This search looks for the strain along [010] under uniaxial stress that brings the mean nearest-neighbour distance of Zr3GeO8 (Pmmm) to 2.036 Å (tolerance 0.001 Å). Calculations use r2SCAN in VASP. The available settings are limited to 0, +1, +2 and +3 %, and the answer must be sought among these.

First run at +1 %: 2.031 Å. The value so far is too low. Since stretching a crystal usually moves its atoms apart, the next run uses +3 %, which gives 2.040 Å. Going by a linear estimate, about +2.1 %. The nearest setting is +2 %, giving 2.036 Å. That matches 2.036 Å within the tolerance. Search finished.